Which share of S replaced by Se brings the band gap of Cu2HgSiS4 (I-42m) to 0.911 eV, within 0.030 eV, was established by successive G0W0@r2SCAN calculations with VASP 6.6.1. The underlying structures are those obtained from an earlier relaxation with r2SCAN. Calculations are available only at 0, 25, 50, 75 and 100 %, so the search is confined to these settings.

The search begins at 0 %, where the value is 1.063 eV.

With the first run placed at one end of the range of settings and its result too high, the remaining candidates all lay on one side, and the following run, at 25 %, gave 0.923 eV.

That result falls within the tolerance, which brought the search to an end.